We seek the biaxial strain in the (001) plane at which W3Si4Ge2 (I4/mmm) has a density of 10.75 g/cm³, to within 0.02 g/cm³, and determine it with PET-OMAD-S calculations in UPET. Calculations are available only at the following settings: 0, +0.75, +1.5 and +2.25 %.

A first calculation at +2.25 % yields 10.37 g/cm³. It helps here to recall that stretching a crystal usually lowers its density. The value obtained so far is too low, so the next run uses +0.75 %, on the side this indicates, and yields 10.63 g/cm³. A linear estimate from the last two runs places the target near +0.06 %. We take the nearest available setting, 0 %, and obtain 10.75 g/cm³. The result meets the target of 10.75 g/cm³ within the tolerance, which ends the search after three runs.